Finding a crystal with a specified surface energy among films with (11-20) faces

The question is which of 11 films with (11-20) faces has a surface energy of 0.70 J/m², within 0.05 J/m². The surface energy is calculated for one candidate at a time with r2SCAN in the unnamed code.

For each candidate, mean nearest-neighbour distance is already known from earlier calculations and is listed here:

| candidate | crystal structure | film | mean nearest-neighbour distance (Å) |
|---|---|---|---|
| In5P3N2(11-20) | R3m | 5.8 Å | 2.2782 |
| NaBiS2(11-20) | R-3m | 12.2 Å | 2.6553 |
| CsIBr2(11-20) | R-3m | 6.4 Å | 2.9688 |
| AlBiO3(11-20) | R3c | 8.1 Å | 1.9050 |
| WN(11-20) | WC type | 9.9 Å | 2.1427 |
| Ge2Sn3C(11-20) | P3m1 | 6.2 Å | 2.3752 |
| PbTe(11-20) | NiAs type | 13.5 Å | 3.1066 |
| Ga5As2P3(11-20) | R3m | 5.9 Å | 2.3575 |
| BaSi2(11-20) | CdI2 type | 6.1 Å | 2.7670 |
| ZnAlInO4(11-20) | R3m | 4.9 Å | 1.8852 |
| HfMoN2(11-20) | P-6m2 | 8.9 Å | 2.1095 |

The choice was guided by a trend seen in earlier results for films with (11-20) faces: a larger mean nearest-neighbour distance mostly comes with a lower surface energy.

The search begins with PbTe(11-20). Its surface energy comes out as 0.30 J/m².

Too low a value is obtained, so the search moves to a smaller mean nearest-neighbour distance. CsIBr2(11-20), at 2.9688 Å, gives 0.07 J/m².

For CsIBr2(11-20), the result went the wrong way despite its mean nearest-neighbour distance. Other factors besides mean nearest-neighbour distance clearly play a part, so further candidates are calculated. As the result is below the target, NaBiS2(11-20) was chosen next for its smaller mean nearest-neighbour distance (2.6553 Å). This gives 0.46 J/m².

Taking the last two results as a straight line, the target corresponds to a mean nearest-neighbour distance of roughly 2.4624 Å. Ge2Sn3C(11-20) (2.3752 Å) is the nearest remaining candidate, and 0.47 J/m² is obtained for it.

To bring the result up, In5P3N2(11-20) was tried, having a smaller mean nearest-neighbour distance of 2.2782 Å. It gives 0.69 J/m².

This crystal meets the tolerance and is the one that was looked for.